The volume per atom of Ba2NF (P-3m1) is to be brought to 24.765 Å³, within 0.090 Å³, by choosing the biaxial strain in the (0001) plane. Each run is a PBE calculation in SIESTA. Calculations can only be run at the following settings: 0, +1.5, +3 and +4.5 %.

We start at +1.5 % and obtain 23.552 Å³.

So far the result is too low, and stretching a crystal usually gives it more volume. This points to +4.5 %, where we obtain 24.762 Å³.

This is within the tolerance of the target, so the search ends here.